## Picking from crystals of space group R3m the crystal closest to a target longitudinal speed of sound

Target: a longitudinal speed of sound of 4.589 km/s, give or take 0.090 km/s. Candidates: 10 crystals of space group R3m. Method: Stillinger-Weber in LAMMPS, one crystal per run.

For every candidate, the volume per atom is available from earlier calculations. They are listed below.

<table>
<tr><th>candidate</th><th>volume per atom (Å³)</th></tr>
<tr><td>Cd2Hg3Te2Se3</td><td>30.24</td></tr>
<tr><td>Zn3Cd2Se4S</td><td>24.11</td></tr>
<tr><td>Zn4CdTeS4</td><td>22.63</td></tr>
<tr><td>ZnCd3TeS3</td><td>25.64</td></tr>
<tr><td>Zn2TeS</td><td>24.27</td></tr>
<tr><td>Cd2TeS</td><td>29.13</td></tr>
<tr><td>Hg2TeS</td><td>29.02</td></tr>
<tr><td>ZnCd3Te3Se</td><td>30.88</td></tr>
<tr><td>Cd3HgSe3S</td><td>27.05</td></tr>
<tr><td>Hg5Se4S</td><td>27.50</td></tr>
</table>

In earlier results for crystals of space group R3m, volume per atom and longitudinal speed of sound mostly move in opposite directions: a larger volume per atom, a lower longitudinal speed of sound. That tells us where to look.

1. Starting with Zn4CdTeS4, we get a longitudinal speed of sound of 5.610 km/s.
2. Too high, so we go to a larger volume per atom: ZnCd3TeS3 (25.64 Å³), which gives 4.592 km/s.

This is the crystal that was sought, with a value matching 4.589 km/s.